### Which of the crystals of space group C2/m has the wanted transverse speed of sound

Problem: which of the 12 crystals of space group C2/m has a transverse speed of sound of 3.16 km/s, to within 0.05 km/s? The transverse speed of sound is calculated with MACE-MPA-0 in MACE, one candidate at a time.

The table gives the known mean atomic mass of each candidate.

\begin{tabular}{lr}
\hline
candidate & mean atomic mass (u) \\
\hline
Ca2ScRuO6 & 32 \\
CoNi2Pd & 71 \\
NaLaSn2O6 & 50 \\
Mo6C5 & 58 \\
Fe3Ni8Ru & 62 \\
NiPtRu2 & 114 \\
V2NiS4 & 41 \\
LuYO3 & 62 \\
Ca4SeCI2 & 63 \\
CuAu2Sn3 & 136 \\
Ba2ZrRuO6 & 56 \\
Zr2HfWS8 & 67 \\
\hline
\end{tabular}

We are guided by earlier results for crystals of space group C2/m: where the mean atomic mass is higher, the transverse speed of sound is mostly lower.

Candidate 1 is Ba2ZrRuO6, with a transverse speed of sound of 3.05 km/s. Too low, so NaLaSn2O6 is tried next, with its lower mean atomic mass of 50 u. Result: 2.43 km/s. The result for NaLaSn2O6 moved away from the target, against the rule of thumb, so the mean atomic mass is not all that counts. The search continues. Since the value falls short of the target, we choose a lower mean atomic mass: Ca2ScRuO6 (32 u), which gives 3.80 km/s. The linear estimate for the mean atomic mass is about 40 u. The nearest candidate left is V2NiS4 (41 u), giving 3.19 km/s. That matches the target within the tolerance, and the search is complete after four runs.